### Searching among crystals that contain silicon for a given volume per atom

Which of 11 crystals that contain silicon has a volume per atom of 11.6 Å³, to within 0.2 Å³? The volume per atom is calculated with MACE-MPA-0 in MACE 0.3.16, one candidate at a time. The table lists the candidates together with their mean atomic masses, which are already known.

<table>
<tr><th>candidate</th><th>structure</th><th>mean atomic mass (u)</th></tr>
<tr><td>IrRuSi4</td><td>R-3m</td><td>67.61</td></tr>
<tr><td>SiGe4</td><td>C2/m</td><td>63.72</td></tr>
<tr><td>Cu2SiGeO6</td><td>R3</td><td>32.38</td></tr>
<tr><td>Ti2V2Si3Ge</td><td>Pm</td><td>44.31</td></tr>
<tr><td>TaSiN2</td><td>P3m1</td><td>59.26</td></tr>
<tr><td>Mg2SiGeN4</td><td>Pc</td><td>25.67</td></tr>
<tr><td>HfNbSi2O8</td><td>P-4m2</td><td>37.96</td></tr>
<tr><td>TiSi2SnO8</td><td>Pmmm</td><td>29.23</td></tr>
<tr><td>SiGeSn2O8</td><td>Cmm2</td><td>38.84</td></tr>
<tr><td>TiSi4C5</td><td>R3m</td><td>22.03</td></tr>
<tr><td>Co2Si5</td><td>P4/mmm</td><td>36.90</td></tr>
</table>

We are guided by earlier results for crystals that contain silicon: within this group, a higher mean atomic mass mostly goes with a larger volume per atom.

For the first candidate, TiSi4C5, we obtain a volume per atom of 11.1 Å³.

Since the value is too low, we choose Mg2SiGeN4, with a higher mean atomic mass of 25.67 u, and obtain 11.5 Å³.

That matches the target of 11.6 Å³, so this crystal is the one sought.